The question is this. At which strain along [001] under uniaxial stress does the volume per atom of VO2 (Pnma) reach 10.46 Å³, within 0.01 Å³? We answer it with calculations using PBEsol in the unnamed plane-wave code. The available settings are limited to -2, -1, 0, +1 and +2 %. Other settings cannot be computed.

Our first run is at +2 %. It yields 10.51 Å³.

Here the result is too high. Since stretching a crystal usually gives it more volume, we can tell where to look rather than guess. The next run uses +1 %, and it yields 10.46 Å³. That is close enough to 10.46 Å³, and we can stop here.